This search goes through 14 crystals of space group Cm that contain phosphorus one at a time, calculating the estimated Vickers hardness with PET-OMAD-S in UPET, until one reaches 15.4 GPa within 0.1 GPa. The table below gives the mean nearest-neighbour distance of every candidate, taken from earlier calculations.

```
candidate    mean nearest-neighbour distance (Å)
Ga4In2As3P3                                2.425
Ga6AsP5                                    2.359
Al5AsP4                                    2.375
In4SbAs2P                                  2.616
Al3In3AsP5                                 2.420
Al3Ga3Sb5P                                 2.555
In4SbAsP2                                  2.589
In4Sb3P                                    2.690
Al3Ga3Sb2P4                                2.401
Ga6Sb5P                                    2.547
AlIn4As3P2                                 2.512
In6AsP5                                    2.551
GaB4P5                                     1.997
GaIn4Sb3P2                                 2.560
```

For crystals of space group Cm that contain phosphorus, earlier data show a lower estimated Vickers hardness mostly accompanying a larger mean nearest-neighbour distance. That trend informs which candidate comes next. The first candidate is AlIn4As3P2, and its estimated Vickers hardness comes out as 4.3 GPa. As the result is below the target, the next candidate should have a smaller mean nearest-neighbour distance. GaB4P5, at 1.997 Å, comes out at 15.4 GPa. This crystal is the one sought, and the search ends.